## A target maximum zone-centre phonon frequency without LO shift among crystals that contain lead

Among 12 crystals that contain lead, we look for one with a maximum zone-centre phonon frequency without LO shift of 754 cm⁻¹ within 20 cm⁻¹. MACE-MPA-0 calculations in MACE 0.3.16 handle one candidate after the other. From earlier calculations, the volume per atom of every candidate is known:

| candidate | structure | volume per atom (Å³) |
|---|---|---|
| Ba10Al10InPb | Pmm2 | 32.85 |
| BaCa2PbO | P4/mmm | 27.43 |
| Pd2PbO3 | Cmmm | 15.25 |
| InPbBiTe4 | I-4m2 | 36.20 |
| LiLaHf3PbO9 | P3m1 | 14.26 |
| FePb2O3 | Immm | 16.25 |
| Li3Pb | Fm-3m | 19.19 |
| SnPb | R-3m | 29.85 |
| ZnPb3Se2S2 | Cm | 32.96 |
| Zr3Hf2Pb5O15 | R3m | 15.06 |
| LaIrPb2O6 | R-3 | 15.51 |
| Ge4SnPb3 | P-43m | 31.27 |

Among crystals that contain lead, a larger volume per atom mostly goes with a lower maximum zone-centre phonon frequency without LO shift, according to earlier results. The search uses this to pick candidates.

1. For SnPb, the first candidate, the calculation yields 77 cm⁻¹.
2. Too low, so we choose LiLaHf3PbO9, whose volume per atom is smaller at 14.26 Å³. Its result is 795 cm⁻¹.
3. From a straight line through the last two points, the target lies at a volume per atom near 15.15 Å³. The nearest remaining crystal, Zr3Hf2Pb5O15 at 15.06 Å³, returns 747 cm⁻¹.

This crystal meets the target, and the search ends.